Here we search 13 crystals that contain oxygen for one with a volume per atom of 13.867 Å³, with a tolerance of 0.200 Å³. Each step is a PET-OMat-S calculation in UPET for a single candidate. Each candidate's mean atomic mass is known in advance and appears in the table.

| candidate | mean atomic mass (u) |
|---|---|
| ZnCu2O4 (I4_1/a) | 36.6 |
| MnZn5O6 (P3m1) | 39.8 |
| LiNbO3 (P4mm) | 29.6 |
| NaNbO3 (R-3) | 32.8 |
| LaAlBi2O6 (R3) | 68.0 |
| Sr2FeTeO6 (Fm-3m) | 45.5 |
| MnO (rock salt) | 35.5 |
| MgO (rock salt) | 20.2 |
| KScSn2O6 (P4/mmm) | 41.7 |
| Sr2ZrTaO6 (P4/mmm) | 54.3 |
| HfTiO4 (Cm) | 48.4 |
| Ba2ZnReO6 (Fm-3m) | 62.2 |
| Ba2Zr2Hf3O12 (R-3) | 62.3 |

Among crystals that contain oxygen, earlier results show that the volume per atom is mostly larger when the mean atomic mass is higher. This guides our choice of candidate.

Starting with KScSn2O6, we get a volume per atom of 13.247 Å³. The result is below the target. Following the rule of thumb, we move to a higher mean atomic mass and choose HfTiO4 (48.4 u), which gives 13.541 Å³. If the mean atomic mass and the result were linked by a straight line, the target would sit at about 55.8 u. We choose Sr2ZrTaO6, whose mean atomic mass of 54.3 u is closest, and get 13.991 Å³. This lies within the tolerance, so the search ends with this crystal.